The aim is to find which of 15 point defects in crystals that contain aluminium has a maximum gap near the Fermi level of 0.372 eV, within 0.090 eV, calculating one candidate at a time with PBEsol in VASP.

Earlier calculations already provide change in volume per atom for all candidates, summarised in this table.

\begin{tabular}{lrrr}
\hline
candidate & crystal structure & defect & change in volume (\%) \\
\hline
KAlGeO4 & P31c & Bi-doped, cell of 42 atoms & 2.2 \\
Al5As2P3 & R3m & Ti-doped, cell of 30 atoms & 0.4 \\
AlGa3O6 & Cm & 11.1\% Zn & 0.7 \\
AlBN2 & P-4m2 & Pb-doped, cell of 32 atoms & 4.6 \\
Al2GaP3 & P3m1 & 25\% Ge & 0.1 \\
Zn2Al3InO8 & Cm & F-doped, cell of 28 atoms & 2.3 \\
Y2AlGaN4 & P2/m & Ti-doped, cell of 32 atoms & -0.4 \\
AlGa2In2P5 & R3m & Pb-doped, cell of 30 atoms & 1.5 \\
Al4PN3 & Pm & C-doped, cell of 32 atoms & 0.3 \\
AlGa3P4 & P-42m & 16.7\% Si, +2.4\% biaxial strain in the (001) plane & -1.5 \\
Al3In2AsP4 & R3m & Mg-doped, cell of 40 atoms & -0.4 \\
AlN & zinc blende & Cd-doped, cell of 32 atoms & 2.7 \\
Sc2AlIn3N6 & P3m1 & Ti-doped, cell of 36 atoms & -1.0 \\
AlGa5As2P4 & P3m1 & 20\% Zn & -0.5 \\
AlBiO3 & R3c & Sn-doped, cell of 40 atoms & -0.4 \\
\hline
\end{tabular}

For point defects in crystals that contain aluminium, earlier results indicate that maximum gap near the Fermi level is mostly larger where change in volume per atom is larger. The search uses this to pick candidates. A first calculation on F-doped Zn2Al3InO8 yields 1.765 eV. Since the result is too high, Ti-doped Y2AlGaN4 is chosen next for its smaller change in volume per atom of −0.4 %, and it gives 0.369 eV. Here the result is within the tolerance around the target 0.372 eV, so this is the crystal sought.